Finding the strain along [001] under uniaxial stress that gives BaSrZrTiO6 (Pmm2) a set volume per atom

Task: find the strain along [001] under uniaxial stress at which the volume per atom of BaSrZrTiO6 (Pmm2) reaches 14.08 Å³ within 0.01 Å³, using PBE calculations in VASP. The available settings are -1.5, -0.75, 0, +0.75 and +1.5 %, and no others.

Start at 0 %, which gives 13.96 Å³. The current value is too low. As stretching a crystal usually gives it more volume, +1.5 % is the setting to try next. It gives 14.08 Å³. The result is close enough to 14.08 Å³, so the search is complete after two runs.